# A target maximum zone-centre phonon frequency without LO shift among crystals of space group R3m

To find which of 9 crystals of space group R3m reaches a maximum zone-centre phonon frequency without LO shift of 721.7 cm⁻¹ within 20.0 cm⁻¹, calculations with PET-OMat-S in UPET are made candidate by candidate. For every candidate the mean atomic mass is already known, as listed below.

```
candidate   mean atomic mass (u)
Ni3IrSn4                  105.39
AlGaIn3N5                  51.12
In2AsN                     79.64
CuRuTeSe                   92.80
ZrHfN2                     74.43
AlGa2In2N5                 46.61
Mg2Zn2CdS5                 45.21
Co3Ni3Pt                   78.28
AlGa6As4P3                 59.85
```

Since earlier results for crystals of space group R3m show a higher mean atomic mass mostly going with a lower maximum zone-centre phonon frequency without LO shift, the candidates are chosen accordingly. The search starts with CuRuTeSe, which gives 172.6 cm⁻¹. The value falls short, so the choice falls on a lower mean atomic mass: AlGa2In2N5 (46.61 u) yields 729.5 cm⁻¹. The crystal thus meets the target within the tolerance, and the search ended.